The question for this part of the work was at what strain along [0001] under uniaxial stress the volume per atom of Co3NiSi4 (R3) comes to 10.451 Å³, within 0.010 Å³. We answered it with LDA calculations in VASP. The calculations could only be carried out at -1.2, 0, +1.2 and +2.4 %, so the answer has to be read from these settings.

The first run, at 0 %, gave 10.471 Å³. The value obtained so far was too high, and since stretching a crystal usually gives it more volume, the search moved to -1.2 %, which gave 10.417 Å³. The search ended without a setting that meets the tolerance. The target of 10.451 Å³ lies between the results for the neighbouring settings -1.2 % and 0 %, but neither comes close enough, and the nearer of the two is 0 % with 10.471 Å³. A straight line between the two results reaches the target at about -0.4 %.